Which pressure gives the wanted density for Ga2In3As3P2 (R3m)

To find the pressure that gives Ga2In3As3P2 (R3m) a density of 5.082 g/cm³ (within 0.010 g/cm³), I ran CP2K 2026.2 with rev-vdW-DF2 at several settings. Keep in mind that the settings are limited to 0, 1, 2 and 3 GPa.

The first run, at 0 GPa, gave 4.915 g/cm³.
The value is too low. From physics, pressure raises the density. So the next run uses 2 GPa. The result is 5.078 g/cm³.
This lies within the tolerance of the target. The search took two runs.